Runs with GFN1-xTB in tblite determine at which pressure the volume per atom of GeSnC14 (P-4m2) comes to 7.027 Å³, within 0.010 Å³. Runs are possible only at the following settings: 0, 4, 8 and 16 GPa.

At 0 GPa the result is 7.306 Å³. So far the result is too high, and because pressure lowers the volume per atom, the search moves to 4 GPa: 7.230 Å³.

Taking the last two runs as a straight line, the target falls at about 14.7 GPa. The closest setting available, 16 GPa, yields 7.022 Å³. The result is within the tolerance, and the search stops.